The question is which share of In replaced by Y brings the mean nearest-neighbour distance of In2O3 (R-3c) to 2.1453 Å, within 0.0020 Å. Calculations with PBEsol in the unnamed code answer it. The available settings are limited to 0, 25, 50, 75 and 100 %.

The first run, at 50 %, gives 2.1518 Å.

This is above the target. To find which way to go, a second run follows at 100 %. It gives 2.2239 Å.

The last change took the value away from the target. At 0 %, on the other side, the result is 2.1306 Å.

A straight line through the last two runs reaches the target at about 16 %. The nearest available setting, 25 %, gives 2.1417 Å.

No setting meets the tolerance. The target 2.1453 Å lies between the results of the neighbouring settings 25 % and 50 %, but neither is close enough. The closest is 25 %, at 2.1417 Å. Linear interpolation between the two reaches the target at about 34 %.